Using VASP with r2SCAN, runs for NaNb4O5F (P4/mmm) at different values of biaxial strain in the (001) plane are made until the mean nearest-neighbour distance comes within 0.001 Å of 2.175 Å. Of all possible settings, only -2, -1, 0, +1 and +2 % can be used in a run.

At 0 %, the first calculation returns 2.158 Å. Because stretching a crystal usually moves its atoms apart, a value that is too low means stepping toward +2 %. Result: 2.178 Å. The target lies between the results at 0 % and +2 %, so the next run is at +1 %, between the two. It gives 2.175 Å. Close enough to 2.175 Å. Done after three runs.